I ran PBEsol in VASP to find the pressure at which Ge (diamond) reaches a lattice parameter a of 5.67 Å. The tolerance was 0.01 Å. At the moment the only settings I can compute are 0, 2, 4 and 8 GPa.

At 8 GPa, the first result is 5.50 Å. The current value is too low. The relevant fact here is that pressure usually shortens the lattice parameters. Following it, the next setting is 4 GPa. That run gives 5.57 Å. The linear estimate from the last two runs is about -1.7 GPa. I used 0 GPa, the closest setting, and got 5.67 Å. This is close enough to 5.67 Å. The search ends after three runs.